### Finding the biaxial strain in the (0001) plane at which LuAlO3 (R3c) reaches the wanted minimum direct gap

The task is to find the biaxial strain in the (0001) plane giving LuAlO3 (R3c) a minimum direct gap of 5.097 eV, to within 0.030 eV. Runs are done with PBEsol in CP2K 2026.2. Calculations can be run at -0.8, 0, +0.8 and +1.6 % and at no other settings.

The first run, at -0.8 %, gives 5.281 eV.

Since the first run, at an extreme setting, came out too high, settings on only one side are left. Next: 0 %, giving 5.106 eV.

This is within tolerance of the target, so the search ends.